### Searching crystals that contain tin for a chosen maximum zone-centre phonon frequency without LO shift

Question: which of 9 crystals that contain tin has a maximum zone-centre phonon frequency without LO shift of 741.2 cm⁻¹, within 30.0 cm⁻¹? We calculate the maximum zone-centre phonon frequency without LO shift one candidate at a time, using SevenNet-l3i5+D3(BJ) in SevenNet 0.13.0. The mean atomic mass is already known for every candidate. It is listed below.

```
candidate,structure,mean atomic mass (u)
Si4GeSnN8,Pm,30
SrTiSnPbO6,P4mm,56
SiGeSn2O8,I-4m2,39
HfSn3Se6S2,P3m1,89
SnSe2,CdI2 type,92
HfSnS4,P2/m,71
Ca2TiSnO6,P4/mmm,34
Si2GeSnO8,Cmm2,31
Sn3CO8,R3m,41
```

The choice is guided by earlier results for crystals that contain tin. They show that a higher mean atomic mass mostly comes with a lower maximum zone-centre phonon frequency without LO shift.

Candidate 1 is SnSe2. It gives 216.5 cm⁻¹. The value falls short. SrTiSnPbO6 has a lower mean atomic mass, namely 56 u. We calculate it and get 747.3 cm⁻¹. This is the crystal the search was after. It took two runs to find it.